### Searching among crystals that contain gallium for a given formation energy

Among 11 crystals that contain gallium, one is sought whose formation energy equals −0.13 eV/atom to within 0.02 eV/atom. Candidates are calculated one by one with r2SCAN in VASP. Earlier calculations give the mean nearest-neighbour distance for every candidate. The values are as follows.

| candidate | structure | mean nearest-neighbour distance (Å) |
|---|---|---|
| Al3Ga2InAs6 | P31m | 2.47 |
| Ga4Sb3As | P-43m | 2.56 |
| GaIn2SbP2 | Imm2 | 2.48 |
| NaGaS2 | I-42d | 2.40 |
| GaAuTe2 | C2/m | 2.89 |
| Al3GaFe2 | C2 | 2.48 |
| Al2GaAsP2 | P3m1 | 2.38 |
| Ga3SbAs2 | Cm | 2.48 |
| Ga5InP6 | Cm | 2.37 |
| Ga2InAs3 | I-4m2 | 2.50 |
| Ga2In2As3P | R3m | 2.49 |

Among crystals that contain gallium, a larger mean nearest-neighbour distance has mostly gone with a higher formation energy in earlier results. The choice of candidates follows this.

The calculation for Ga5InP6, the first candidate, yields −0.48 eV/atom. The value lies below the target. Next comes Ga4Sb3As, which has a larger mean nearest-neighbour distance, namely 2.56 Å, and gives −0.26 eV/atom. To raise the value, a candidate with a larger mean nearest-neighbour distance is taken: GaAuTe2, at 2.89 Å. The result is −0.13 eV/atom. The target was −0.13 eV/atom. This crystal meets it within the tolerance, so the search stops here.